**Finding the right share of Cu replaced by In for the volume per atom of YCu (CsCl type)**

Which share of Cu replaced by In puts the volume per atom of YCu (CsCl type) at 26.629 Å³, allowing 0.300 Å³ either way? Runs with r2SCAN in the unnamed code provide the answer. The calculations could be run only at 0, 25, 50, 75 and 100 %.

A first run at 25 % returns 22.581 Å³. Too low, then. One point alone does not reveal the direction, so the next run is at 0 %. It returns 20.758 Å³. Following a straight line through the last two points leads to about 81 %. The nearest setting on offer is 75 %, and it yields 25.385 Å³. The last two runs define a straight line. It hits the target at roughly 95 %. At 100 %, the nearest setting, the value is 26.454 Å³. That does it. The run at 100 % gives 26.454 Å³, and the target is reached after four runs.